**Identifying a crystal with the target band gap among crystals of three elements**

We search 8 crystals of three elements for a band gap of 1.95 eV, within 0.20 eV, with one HSE06+D3(BJ)-ATM calculation in the unnamed plane-wave code per candidate. Prior to these calculations, the structures were relaxed with PBEsol. Each candidate's mean atomic mass, already known, is listed in the table.

\begin{tabular}{lrr}
\hline
candidate & structure & mean atomic mass (u) \\
\hline
Al4SnO8 & C2/m & 27 \\
TiSiO4 & I4\_1md & 23 \\
GaIn3P4 & R3m & 67 \\
Zn3CdO4 & Amm2 & 47 \\
KBiO2 & R-3m & 70 \\
Ti2SnO6 & C2 & 34 \\
AlGa5N6 & P3m1 & 38 \\
Ga2InAs3 & I-4m2 & 80 \\
\hline
\end{tabular}

Previous results for crystals of three elements link a higher mean atomic mass mostly to a smaller band gap, and the choice is based on this.

For the first candidate, Ti2SnO6, the band gap is 5.37 eV.

Since the result is too high, we turn to a higher mean atomic mass and take Ga2InAs3 (80 u). It gives 0.90 eV.

The straight line through the last two results reaches the target near a mean atomic mass of 69 u. The nearest candidate left is KBiO2 (70 u), with 1.83 eV.

This crystal matches the target of 1.95 eV within tolerance and is the one sought, found after three runs.